Selecting one of the crystals of space group R32 by its band gap

The aim of this search is a band gap of 3.565 eV within 0.200 eV among 11 crystals of space group R32. The band gap of each candidate was calculated individually with r2SCAN in VASP 6.6.1. Each candidate's mean nearest-neighbour distance was already available from earlier calculations. I list them here.

```
candidate    mean nearest-neighbour distance (Å)
V3Cr3Si2                                    2.35
NaLi3Ta4O12                                 2.00
ZrNb5N6                                     2.22
Sc2TiPbO6                                   1.97
YSc2AlO6                                    1.94
SrAl2SnO6                                   1.96
Mo3P2C                                      2.35
LaYGa2O6                                    2.04
MgHfAl2O6                                   1.90
Ta3CN2                                      2.24
IrRu5                                       2.65
```

To choose among the candidates, I relied on earlier results for crystals of space group R32: in these, the band gap is mostly smaller where the mean nearest-neighbour distance is larger.

1. For the first candidate, YSc2AlO6, the calculation gives 4.143 eV.
2. Because this is too high, I picked NaLi3Ta4O12 next, with a larger mean nearest-neighbour distance (2.00 Å). The calculation yields 3.618 eV.

With this result, the crystal meets the target value 3.565 eV, and no further candidates were needed.